# A target band gap among crystals of four elements

This section searches 11 crystals of four elements for a band gap of 1.084 eV, with a tolerance of 0.200 eV. The calculations use HSE06 in the unnamed code and proceed candidate by candidate.

The candidates and their known mean atomic masses appear in the table.

| candidate | structure | mean atomic mass (u) |
|---|---|---|
| TaMo3CN3 | P3m1 | 65.35 |
| La2ScAlO6 | C2/m | 44.58 |
| Si6GeSn5N16 | P1 | 37.81 |
| Na2TaNbO6 | R3 | 41.58 |
| CuAuPd4Sn2 | Pmmm | 115.45 |
| ZnBeTeSe | P222_1 | 70.24 |
| BaPbNCl | Pmm2 | 98.50 |
| SiGe2Sn3N8 | Cm | 45.82 |
| Ba2HfTiO6 | P4/mmm | 59.70 |
| Zn2Sn2SbP3 | C2 | 72.86 |
| ScAlGa2O6 | C2/m | 30.74 |

Among crystals of four elements, a higher mean atomic mass has in earlier results mostly gone together with a smaller band gap. The search draws on this tendency. We begin with ZnBeTeSe, which gives 2.430 eV. The next candidate, BaPbNCl, has a higher mean atomic mass of 98.50 u, since the last result was too high. It gives 0.000 eV. The value lies below the target. A lower mean atomic mass is called for, and Zn2Sn2SbP3, at 72.86 u, gives 1.057 eV. The tolerance is satisfied. The search ends with this crystal.